Which of the 11 crystals of three elements has a maximum zone-centre phonon frequency without LO shift of 334 cm⁻¹, to within 20 cm⁻¹? The maximum zone-centre phonon frequency without LO shift is calculated for one candidate at a time with PBE in VASP. The candidates and their volume per atom, as found in earlier calculations, are as follows.

| candidate | structure | volume per atom (Å³) |
|---|---|---|
| AlIn5Sb6 | Cm | 35.44 |
| Li2InPd | F-43m | 16.45 |
| Cd4HgS5 | R3m | 26.28 |
| Sc3In2N5 | R-3m | 12.13 |
| MnHgSi | half-Heusler | 20.41 |
| K2PtBr4 | P4/mmm | 36.00 |
| Ge2SeS | P4/mmm | 21.44 |
| Zr5CN4 | I4/mmm | 12.33 |
| Al2B3P5 | C2 | 14.95 |
| Ga3As2P | P3m1 | 22.77 |
| KNO3 | R3m | 16.60 |

For crystals of three elements, earlier calculations indicate that a lower maximum zone-centre phonon frequency without LO shift mostly accompanies a larger volume per atom. The candidates are ranked accordingly. The first candidate is K2PtBr4, with a calculated maximum zone-centre phonon frequency without LO shift of 220 cm⁻¹. Since the value is too low, AlIn5Sb6 is tried next because of its smaller volume per atom of 35.44 Å³. Its result is 282 cm⁻¹. The result lies below the target. We therefore move to a smaller volume per atom and try Cd4HgS5 (26.28 Å³), which gives 280 cm⁻¹. This goes against expectation: Cd4HgS5 brings the value further from the target, so factors other than the volume per atom play a part. The search proceeds. As the value falls short of the target, a crystal with a smaller volume per atom is chosen next. This is Ga3As2P, at 22.77 Å³, and the result is 342 cm⁻¹. The value is close enough to 334 cm⁻¹, so this is the crystal required.